Search over share of Ti replaced by Hf for a target mean nearest-neighbour distance in ZrTi3N4 (C2/m)

For ZrTi3N4 (C2/m), we vary the share of Ti replaced by Hf until the mean nearest-neighbour distance matches 2.160 Å within 0.007 Å. All runs use PBEsol in VASP. The available settings are limited to 0, 33.3, 66.7 and 100 %.

A first run at 100 % gives a value of 2.238 Å.
Because the first run already sits at the end of the available range and its result is too high, the search continues on the one remaining side with 33.3 %, which yields 2.161 Å.
The result meets the target of 2.160 Å within the tolerance, so the search stops after two runs.